Here the target is a minimum direct gap of 0.904 eV, within 0.100 eV. There are 8 crystals of space group P2_1/m to choose from. We work through them one at a time with vdW-DF-cx in SIESTA 5.4.2.

Below is the volume per atom for each candidate. These values come from earlier calculations.

```
candidate	volume per atom (Å³)
ZrHfSe4	22.9
TaNbO5	13.9
MgSnO2	16.3
ZrHfO4	11.1
K2HBrO	22.8
TaVO5	12.9
Bi4SeS5	25.0
ZrHfS4	19.7
```

For crystals of space group P2_1/m, earlier results link volume per atom and minimum direct gap. Where the volume per atom is larger, the minimum direct gap is mostly smaller. That steers the search. We begin with TaNbO5. It gives 2.687 eV. Too high. The next candidate should have a larger volume per atom. We take ZrHfS4 (19.7 Å³), which gives 0.931 eV. This is the crystal we were looking for.